**Matching a target density within a set of crystals that contain arsenic**

13 crystals that contain arsenic are candidates. Goal: density 4.931 g/cm³ within 0.200 g/cm³. The density of each is computed in turn with PET-MAD-S 1.6 in UPET.

Known mean atomic mass for all candidates:

| candidate | mean atomic mass (u) |
|---|---|
| Mg2AsF (R3m) | 35.63 |
| TaNbBiAs (Cm) | 139.44 |
| NaMgAs (P4/nmm) | 40.74 |
| GaBAs2 (Pmn2_1) | 57.59 |
| LiPbAs (P4_2/mmc) | 96.35 |
| AlGa3As2P2 (Cm) | 55.99 |
| Ga4AsP3 (Amm2) | 55.84 |
| BeGeAs2 (R3m) | 57.87 |
| MoAsP (Cm) | 67.28 |
| Cs2AgAsBr6 (P4/mmm) | 92.80 |
| In5AsP4 (Imm2) | 77.29 |
| In5As3P2 (R3m) | 86.08 |
| Ga2BAs3 (P3m1) | 62.50 |

Among crystals that contain arsenic, a higher mean atomic mass mostly goes with a higher density, according to earlier results. The search uses this. Starting with Ga4AsP3, the calculation gives 4.448 g/cm³. That is too low. Next comes a crystal with a higher mean atomic mass: Ga2BAs3, at 62.50 u. It gives 5.295 g/cm³. The last two results, joined by a straight line, place the target near a mean atomic mass of 59.64 u. BeGeAs2, with 57.87 u, is closest of those left. Result: 4.811 g/cm³. With a target of 4.931 g/cm³, this crystal meets the criterion, and no further crystals are needed.